### Finding the strain along [001] under uniaxial stress that gives Sc5AlN6 (P2/m) the wanted density

Using MACE-MPA-0 in MACE, we look for the strain along [001] under uniaxial stress at which the density of Sc5AlN6 (P2/m) equals 4.27 g/cm³ to within 0.01 g/cm³. Keep in mind that calculations are available only at -3, -2, -1 and 0 %, so the answer has to be one of these settings.

Starting at 0 %, we find 4.22 g/cm³. So far the result is too low. Recall that stretching a crystal usually lowers its density. Following that, we try -2 % next and obtain 4.27 g/cm³. This meets the target of 4.27 g/cm³ within the tolerance, so no further runs are needed.